Sought: the biaxial strain in the (0001) plane that gives Ge3N4 (P6_3/m) a density of 5.29 g/cm³ ± 0.01 g/cm³. Method: PBEsol. Program: the unnamed code. Calculations are available only at -0.5, 0, +0.5 and +1 %.

At 0 %, the calculation yields 5.25 g/cm³.

The result is too low. The next setting, -0.5 %, was taken on the side indicated by the fact that stretching a crystal usually lowers its density. It gave 5.29 g/cm³. The deviation from the target 5.29 g/cm³ is within the tolerance, so the search stops here.